### A target formation energy among crystals of space group C2/m

This section seeks, among 11 crystals of space group C2/m, one whose formation energy is −0.61 eV/atom within 0.09 eV/atom. Each candidate is calculated in turn with PBEsol in VASP 6.6.1.

Earlier calculations give the mean nearest-neighbour distance of each candidate, as listed below.

```
candidate,mean nearest-neighbour distance (Å)
SrCaCd4P4,2.68
LaTaPb2O6,2.13
Pd2RhIr,2.70
CaLaPd4As4,2.65
ZrHf3N4,2.24
GdAlO3,1.92
Y2Ta2O9,1.98
Sr2SO5,1.78
HfSn3O8,2.07
NaFeS2O8,1.59
Li3In2CoO6,2.01
```

As earlier results for crystals of space group C2/m show, those with a larger mean nearest-neighbour distance tend to have a higher formation energy, which serves as a guide in choosing candidates.

1. With HfSn3O8 as the first candidate, the result is −2.22 eV/atom.
2. With the value too low, SrCaCd4P4 follows, having a larger mean nearest-neighbour distance of 2.68 Å. It gives −0.59 eV/atom.

With this result inside the tolerance, the search among crystals ends after two runs.